# A search of crystals of space group Cc for a prescribed minimum direct gap

The question considered here is which of 13 crystals of space group Cc has a minimum direct gap of 3.666 eV, within 0.100 eV. The minimum direct gap is calculated for one candidate at a time with PBEsol in VASP 6.6.1. All structures used here were first relaxed with PBE. As a guide, the table below gives the mean atomic mass, which is known for every candidate:

| candidate | mean atomic mass (u) |
|---|---|
| AlGaInN3 | 42.26 |
| Au2BiSbS4 | 106.61 |
| SiGeO4 | 27.45 |
| Hf2SiN4 | 63.01 |
| Ag2GeS3 | 64.09 |
| SiGeN2O | 28.95 |
| InHgAsS3 | 81.09 |
| Au2BiSbSe4 | 130.07 |
| Lu4NbInO10 | 66.72 |
| Ge2SiN4 | 32.77 |
| Ga2S3 | 47.13 |
| Lu4NbAlO10 | 61.23 |
| BaSeS | 82.79 |

Within crystals of space group Cc, earlier calculations show that a smaller minimum direct gap mostly accompanies a higher mean atomic mass. Candidates are chosen with this in mind. Lu4NbAlO10 is calculated first and gives 3.538 eV. Being too low, this result points to a crystal with a lower mean atomic mass. The choice falls on Ga2S3 (47.13 u), which yields 1.502 eV. This runs counter to the guiding tendency: Ga2S3 is further from the target than before. The mean atomic mass accounts for the result only in part, and the search continues. Since the value is too low, SiGeO4 is calculated next, its mean atomic mass (27.45 u) being lower. The result is 4.277 eV. The last two results, joined by a straight line, suggest a mean atomic mass of about 31.78 u. Among the candidates not yet calculated, Ge2SiN4 (32.77 u) is closest. It gives 2.408 eV. As the result falls short of the target, the next candidate should have a lower mean atomic mass. SiGeN2O, with 28.95 u, gives 3.596 eV. This value agrees with the target of 3.666 eV within the tolerance, so this crystal is the one sought.